**The biaxial strain in the (0001) plane at which Mn3Ga2InNi6 (P-3m1) reaches the wanted maximum atomic spin moment**

Our aim was to tune the biaxial strain in the (0001) plane until the maximum atomic spin moment of Mn3Ga2InNi6 (P-3m1) came within 0.01 μB of 3.41 μB. All runs were done in FLEUR MaX-R8.1 with PBE. Only the settings -2.4, -1.2, 0, +1.2 and +2.4 % were possible for the runs.

The first run, at 0 %, gives 3.37 μB. This is lower than we want, and we need a second point to see which way to go. At −2.4 % we get 3.31 μB. From a straight line through the last two runs we expect the target at about +1.6 %. The nearest setting is +1.2 %, giving 3.41 μB. This meets the target of 3.41 μB within the tolerance, which ends the search.